# Searching among crystals of space group R3m for a chosen minimum direct gap

In this example we have 14 crystals of space group R3m and want to find one whose minimum direct gap is 3.2 eV, within 0.1 eV. The minimum direct gap is calculated for one candidate at a time, using r2SCAN+rVV10 in VASP. Before these calculations, the crystal structures had already been relaxed with a different method, PBEsol. For each candidate the mean atomic mass is known in advance, as the following table shows.

| candidate | mean atomic mass (u) |
|---|---|
| ZnBeS2 | 34.63 |
| Si9Ge | 32.54 |
| Y2ScAlN4 | 38.22 |
| HgPb3Te4 | 166.57 |
| Si2GeN4 | 26.40 |
| Rb2TeBr3Cl3 | 71.62 |
| Na3LiICl3 | 38.65 |
| ZnAlInO4 | 38.74 |
| Cd3HgTe4 | 131.03 |
| AlInAs2 | 72.91 |
| MgCdGe2O4 | 43.25 |
| Zn3HgPbS5 | 76.42 |
| Y2Sc2InN5 | 45.26 |
| Zn2TeS | 72.60 |

Earlier work on crystals of space group R3m shows a trend that helps here, since a higher mean atomic mass tends to come with a smaller minimum direct gap. Following this trend, we can pick the next candidate more sensibly.

1. To get started, we calculate Si9Ge and obtain 1.7 eV.
2. The result is too low. Following our rule, we turn to Si2GeN4, which has a lower mean atomic mass of 26.40 u, and obtain 3.2 eV.

So this is the crystal we were looking for, with a result close enough to 3.2 eV. The search took two runs.